# Finding the strain along [001] under uniaxial stress that gives LaCo2B2 (I4/mmm) a chosen volume per atom

The question is this. At what strain along [001] under uniaxial stress does the volume per atom of LaCo2B2 (I4/mmm) reach 13.04 Å³, within 0.01 Å³? We answer it with CHGNet 0.3.0 calculations in the chgnet package. Bear in mind that the runs are limited to 0, +1, +2 and +3 %.

The first run is at 0 %. It gives 12.97 Å³.

So far the value is too low. Since stretching a crystal usually gives it more volume, the search moves to +2 %. The result is 13.09 Å³.

From the last two runs, a linear estimate gives roughly +1.2 %. The closest setting we can use is +1 %. There the value is 13.04 Å³.

That is close enough to 13.04 Å³. The search stops after three runs.